This search aims to find which of 10 crystals that contain lead reaches a net spin moment per atom of 1.26 μB, to within 0.03 μB. The calculations use PBEsol in Quantum ESPRESSO, one crystal after another. The structures themselves were not optimized in this step but had already been relaxed with PBE.

Previous calculations supply the starting point here, namely the density of states near the Fermi level of each candidate:

```
candidate,structure,DOS within 0.2 eV of the Fermi level (states/eV per atom)
LaIrPb2O6,R-3,0.529
ZrRuPb2O6,C2/m,0.297
FePb,P2_13,1.084
TaRuPb2O6,Fm-3m,0.337
ZrRuPb2O6,I4/m,0.298
BaRu2PbO6,I-42m,0.481
SrMnPb2,I4/mmm,0.777
Sr2RuPbO6,I4/m,0.188
LaMnPb2,I4/mmm,0.781
ZrTi2PbO6,R32,0.505
```

Earlier results for crystals that contain lead offer a useful guide: among them, a higher density of states near the Fermi level mostly goes with a larger net spin moment per atom. That pattern shapes the choice of which candidate to try.

The first candidate is LaIrPb2O6, and its net spin moment per atom comes out at 0.15 μB. Being too low, the result points towards a higher density of states near the Fermi level, so FePb is tried next. Its density of states near the Fermi level is 1.084 states/eV per atom, and it yields 1.27 μB. With that, the target of 1.26 μB is met within the tolerance, and the search has found its crystal after two runs.